The task: find, among 9 crystals that contain barium, one with a volume per atom of 34.8 Å³, to within 0.7 Å³. Each candidate is calculated separately with PBEsol in Quantum ESPRESSO. For every candidate, we already know the mean atomic mass:

```
candidate          structure  mean atomic mass (u)
Ba2ZnMoO6              Fm-3m                    53
KBaF3       cubic perovskite                    47
Ba4S3O                 Pm-3m                    83
BaCu2O2             I4_1/amd                    59
BaZrTiSnO6             F-43m                    49
Ba2InSbTe5            Cmc2_1                   128
BaZrCuO4                I4mm                    51
Ba2SrTi3O9              Amm2                    43
Ba2TaBiO6             P2_1/c                    76
```

Earlier results for crystals that contain barium show that a higher mean atomic mass mostly goes with a larger volume per atom. This guides the choice.

The search begins with Ba4S3O, which gives 29.7 Å³.

Below the target. Next candidate: Ba2InSbTe5, with a higher mean atomic mass of 128 u. Result: 35.2 Å³.

The result is within the tolerance of the target. We have found the crystal.